The aim here is to find, among 16 crystals that contain indium, one with a formation energy of -1.211 eV/atom to within 0.050 eV/atom. Each candidate gets its own r2SCAN calculation in the unnamed plane-wave code, one after the other. Each candidate's mean atomic mass is known in advance, and the list is below.

```
candidate          mean atomic mass (u)
GaIn (CsCl type)                   92.3
Ga2In4Sb5N (P3m1)                 101.8
ScAl2InN4 (P3m1)                   33.7
Al2GaInB2Sb6 (C2)                  82.6
AlIn5Sb4N2 (Pm)                    93.0
InSbAsN (P3m1)                     81.4
In3SbP2 (I-4m2)                    88.0
Ti2InC (P6_3/mmc)                  55.6
In3As2P (Pmm2)                     87.5
InNiAu2Sn2 (Immm)                 134.1
Ga5In3N8 (P3m1)                    50.3
In2Ni3Bi2 (C2/m)                  117.7
AlInBAs3 (Cm)                      62.9
TiNbInC (P6_3mc)                   66.9
Al3Ga2InAs6 (P1)                   65.4
Sr2In2O5 (Ima2)                    53.9
```

For crystals that contain indium, past results suggest that a higher formation energy usually comes with a higher mean atomic mass. We pick candidates with that in mind.

Starting with In2Ni3Bi2, we get a formation energy of -0.014 eV/atom. The value is too high, so we went for TiNbInC, which has a lower mean atomic mass of 66.9 u. It gives -0.714 eV/atom. That is too high, so we moved to a crystal with a lower mean atomic mass: Ga5In3N8, at 50.3 u. It gives -0.366 eV/atom. The rule of thumb did not hold for Ga5In3N8, whose result is further from the target. Other factors besides the mean atomic mass play a part, so we keep going. To bring the value down to the target, we chose a crystal with a lower mean atomic mass, namely ScAl2InN4 at 33.7 u. The result is -1.205 eV/atom. So this is the crystal we were looking for, and the search ends after four runs.